Our question: which of 11 crystals of space group R3m has a minimum direct gap of 0.636 eV, within 0.050 eV? We calculate the minimum direct gap for one candidate at a time, with rev-vdW-DF2 in CP2K 2026.2.

Each candidate's volume per atom is known from earlier calculations. The table lists them.

```
candidate   volume per atom (Å³)
AlInP2                     23.45
LuGaO3                     12.98
Ga5As3P2                   22.53
Sb2Te2S                    30.15
ScZnInO4                   12.97
MoSe2                      20.87
GeSnS2                     23.17
GeSnSe2                    25.96
Ge4SnTe4Se                 28.91
MoSeS                      19.37
GeSiC2                     11.85
```

We can use a trend seen in crystals of space group R3m. Those with a larger volume per atom mostly have a smaller minimum direct gap.

The first candidate is GeSiC2. Its minimum direct gap comes out at 2.104 eV.

Above the target, so the next candidate should have a larger volume per atom. GeSnSe2, at 25.96 Å³, gives 0.319 eV.

A linear estimate from the last two results points to a volume per atom near 23.45 Å³. The closest remaining candidate is AlInP2, with 23.45 Å³. Its result is 1.342 eV.

After three runs, the search stops here. The results so far and the search rule point to a volume per atom between 23.45 Å³ and 25.96 Å³. None of the untried candidates has a value in that range. The closest result was that of GeSnSe2, at 0.319 eV.